### Cd3Hg2Se2S3 (R3m): finding the biaxial strain in the (0001) plane that gives a chosen volume per atom

Which biaxial strain in the (0001) plane brings the volume per atom of Cd3Hg2Se2S3 (R3m) to 27.76 Å³, within 0.02 Å³? Calculations with PBE, carried out in VASP, settle this. Only the settings -1.5, -1, -0.5 and 0 % can be computed.

Starting at 0 %, we obtain 27.93 Å³.

The value so far is too high. It is known that stretching a crystal usually gives it more volume. The next setting is therefore -0.5 %, on the side this points to. It gives 27.76 Å³.

The tolerance is satisfied. The search therefore ends.